### On the biaxial strain in the (001) plane required for a given density of Si4Ge5Sn (I-4m2)

The aim is to find the biaxial strain in the (001) plane at which the density of Si4Ge5Sn (I-4m2) equals 4.18 g/cm³, within a tolerance of 0.01 g/cm³. The calculations use GFN1-xTB in tblite. The set of settings at which calculations were possible is limited to -3.6, -2.4, -1.2 and 0 %.

Calculated at -1.2 %, the value is 4.16 g/cm³. At this stage the result is too low. It is known that stretching a crystal usually lowers its density, and the search therefore moves to -3.6 %. This setting gives 4.26 g/cm³.

Since the results at -3.6 % and -1.2 % bracket the target, a run is made at -2.4 %, which lies between them. The value obtained is 4.21 g/cm³. No setting satisfies the requirement. The target, 4.18 g/cm³, falls between the results obtained with the neighbouring settings -2.4 % and -1.2 %, and neither is within the tolerance. Setting -1.2 % comes nearest, with 4.16 g/cm³. Interpolating linearly between the two gives approximately -1.7 %.